Finding the pressure at which Ca2N (R-3m) reaches a wanted lattice parameter a

For Ca2N (R-3m), we ask which pressure gives a lattice parameter a of 3.5170 Å, with a tolerance of 0.0050 Å, and answer it with PBE runs in VASP. Runs can be performed at 0, 1.5, 3 and 4.5 GPa, but not at any intermediate setting.

Our first run is at 1.5 GPa and gives 3.5736 Å.
So far the value is too high. We know that pressure usually shortens the lattice parameters, so the search continues with 4.5 GPa and obtains 3.5145 Å.
The result falls within the tolerance, and no further runs are needed.
An interpolation between runs places exactly 3.5170 Å near 4.37 GPa.